Setting the strain normal to the plane of Fe2PdIr (P4/mmm) through the biaxial strain in the (001) plane

This section finds the biaxial strain in the (001) plane that gives Fe2PdIr (P4/mmm) a strain normal to the plane of -0.87 %. The tolerance is 0.20 %. PET-OMat-S calculations in UPET are used. The available settings are -1.6, -0.8, +0.8 and +1.6 %. No other settings can be run.

The search begins at +1.6 %, which gives -1.74 %.
The last result is too low, and a crystal that is stretched in a plane usually gets thinner across it. The next setting is -0.8 %. It yields 0.79 %.
A linear estimate from the last two runs puts the target near +0.77 %. We run at +0.8 %, the closest setting, and get -0.85 %.
This lies within the tolerance. The search stops here, after three runs.